### Locating the pressure at which BaCl2 (fluorite) reaches a set effective hole mass

For BaCl2 (fluorite), we look for the pressure at which the effective hole mass equals 0.97 mₑ to within 0.01 mₑ. Each run uses PBEsol in GPAW. The setting can take the values 0, 2, 4 and 6 GPa, and runs at intermediate settings are not possible.

At 0 GPa, the first result is 1.12 mₑ. Run one was made at the edge of the available settings. Its value was too high, which leaves settings on one side only. Setting 4 GPa comes next and gives 1.00 mₑ. Since the last step fell short, we go on to 6 GPa, which returns 0.96 mₑ. With this, the target is met and the search is complete. An interpolation between the runs puts the exact value of 0.97 mₑ at about 5.50 GPa.